For HfN (rock salt), I determine with r2SCAN calculations in VASP the share of Hf replaced by Zr at which the lattice parameter a comes to 4.5894 Å within 0.0040 Å. Only the settings 0, 25, 50, 75 and 100 % could be computed, so the answer has to be chosen from among them.

The initial run at 25 % gives a value of 4.5307 Å. The value so far falls short of the target. To find the right direction, I make a second run at 0 % and find 4.5115 Å. The last step went in the wrong direction, so I turn to 50 %, on the other side. This gives 4.5503 Å.

Moving on in the same direction to 75 %, since the last step fell short, I find 4.5689 Å. The last step helped but did not go far enough. A run further on, at 100 %, yields 4.5880 Å. This matches the target of 4.5894 Å within the tolerance, so I stopped the search after five runs.

Below, the runs appear in the order of their execution.

| share replaced (%) | a (Å) |
|---|---|
| 25 | 4.5307 |
| 0 | 4.5115 |
| 50 | 4.5503 |
| 75 | 4.5689 |
| 100 | 4.5880 |